Screening crystals that contain silver by effective electron mass

There are 14 candidates, all crystals that contain silver. The goal is an effective electron mass of 0.32 mₑ, with a tolerance of 0.03 mₑ. Calculations use r2SCAN in VASP 6.6.1, one crystal at a time. Each candidate has a band gap from earlier calculations. These are listed below.

\begin{tabular}{lrr}
\hline
candidate & structure & band gap (eV) \\
\hline
KAgBr2 & P-3m1 & 2.8 \\
Cd2CuAg3I8 & C2 & 1.9 \\
La3AgGeS7 & P6\_3 & 2.3 \\
SrAgSCl & P4/nmm & 1.7 \\
Ga2AgAuS4 & P222\_1 & 1.2 \\
AgNO3 & R3m & 1.9 \\
ScAl2Ag3O6 & C2/m & 2.0 \\
Al2AgAuO4 & P-6m2 & 0.8 \\
NaAgO & P-42m & 1.0 \\
SrAgCO3F & P-6m2 & 2.3 \\
SrAg2Te2 & P-3m1 & 1.4 \\
Mg2AlAgS4 & Ama2 & 2.0 \\
Na3AgO & Pm-3m & 0.6 \\
Ag2HgSiTeSe2O & Cm & 0.3 \\
\hline
\end{tabular}

The choice is guided by earlier results for crystals that contain silver. There, a larger band gap usually means a larger effective electron mass.

The opening candidate, Ga2AgAuS4, yields 0.18 mₑ.

The value lies below the target. A candidate with a larger band gap is needed. SrAgSCl, at 1.7 eV, gives 0.32 mₑ.

This crystal meets the target of 0.32 mₑ. The search stops.